# LaHg (CsCl type): tuning the volume per atom through the biaxial strain in the (001) plane

We seek the biaxial strain in the (001) plane at which LaHg (CsCl type) has a volume per atom of 30.05 Å³. A deviation of 0.03 Å³ is accepted. The volume per atom is calculated with r2SCAN, using VASP. Runs are possible at -1.5, 0, +1.5 and +3 %, and at no other setting.

The first setting is 0 %. It gives 29.70 Å³. So far the result is too low. It is known that stretching a crystal usually gives it more volume. The search therefore moves to +3 %. The value there is 30.03 Å³. This is within the tolerance. No further run is needed.